**Finding a crystal with the required volume per atom among crystals that contain gallium**

Problem: which of the 12 crystals that contain gallium has a volume per atom of 22.63 Å³, to within 0.60 Å³? The volume per atom is calculated with TPSS in VASP 6.6.1, one candidate at a time.

Known values of mean atomic mass for the candidates:

```
candidate   structure  mean atomic mass (u)
Sc2GaInO6       P-6m2                  37.0
Ga4CO4         Cmc2_1                  39.4
Sc2GaInS6       P-6m2                  46.7
MnGaPt2       Heusler                 128.7
GaAlN2         Pmn2_1                  31.2
ScGaN2           R-3m                  35.7
Ti3Ga        P6_3/mmc                  53.3
Ga3As2P          Imm2                  65.0
GaInSbAs         Pmm2                  95.3
Ga3InN4          P3m1                  47.5
GaInN2         Pmc2_1                  53.1
Sc2GaInSe6      P-6m2                  74.8
```

Earlier results for crystals that contain gallium show that those with a higher mean atomic mass mostly have a larger volume per atom. This guides the choice.

Starting with ScGaN2, the calculated volume per atom is 10.55 Å³. Too low, so GaInSbAs is tried next, with its higher mean atomic mass of 95.3 u. Result: 29.31 Å³. A straight line through the last two results puts the target at a mean atomic mass of about 74.1 u. Of those left, Sc2GaInSe6 is nearest (74.8 u) and gives 26.08 Å³. Linearly, the target corresponds to a mean atomic mass of about 52.9 u. Among the remaining crystals, GaInN2, with 53.1 u, is nearest. It gives 13.65 Å³. A linear estimate from the last two results gives a mean atomic mass of roughly 68.8 u. The closest remaining candidate is Ga3As2P, at 65.0 u, which gives 22.35 Å³. The result agrees with the target of 22.63 Å³ within the tolerance, so this is the crystal sought.